Searching crystals that contain zirconium for a given mean nearest-neighbour distance

We are looking among 13 crystals that contain zirconium for one with a mean nearest-neighbour distance of 2.1536 Å, give or take 0.0400 Å. Each candidate is calculated separately with PBEsol in VASP. Here is the mean atomic mass of every candidate, which we know beforehand.

| candidate | structure | mean atomic mass (u) |
|---|---|---|
| ZrTiSn2O6 | R3m | 47.3 |
| ZrTaAlC | P-3m1 | 77.8 |
| ZrTi2PtSi4 | Pm | 61.8 |
| KLaZrNbO6 | F-43m | 45.8 |
| CsRbZrI3Br3 | C2 | 103.3 |
| ZrNiH2 | Cmmm | 38.0 |
| Zr2GaBiTe2 | P-4m2 | 119.4 |
| Zr2HfTiS8 | C222 | 55.4 |
| Zr3Ga | Cu3Au type | 85.8 |
| Sr2ZrSnO6 | P4/m | 48.1 |
| Zr3TiNi4Sn4 | P-43m | 85.9 |
| ZrSiO4 | P-4m2 | 30.6 |
| Zr3PbO8 | Cmmm | 50.7 |

The choice follows a trend seen for crystals that contain zirconium. Earlier results show that a higher mean atomic mass mostly comes with a larger mean nearest-neighbour distance. For Zr2HfTiS8, the first candidate, the mean nearest-neighbour distance is 2.4522 Å. That is too high, so the next pick has a lower mean atomic mass: ZrNiH2, at 38.0 u. It gives 1.9478 Å. Fit a straight line to the last two results and the target falls at a mean atomic mass of roughly 45.1 u. We take KLaZrNbO6, with 45.8 u, and get 2.1756 Å. That is close enough to 2.1536 Å. This crystal is the answer, and the search took three runs.